The question is at which biaxial strain in the (0001) plane the volume per atom of Fe3Ni4Pt (R-3m) reaches 11.395 Å³, within 0.020 Å³. Calculations with PBEsol in Quantum ESPRESSO 7.5 provide the answer. Only the settings 0, +0.75, +1.5 and +2.25 % can be examined, as the runs are restricted to these values.

At +1.5 %, the initial run yields 11.653 Å³. Because stretching a crystal usually gives it more volume, a result that is too high points to the side of the range where 0 % lies, and the run at that setting gave 11.407 Å³. This lies within the tolerance, and the search ended there.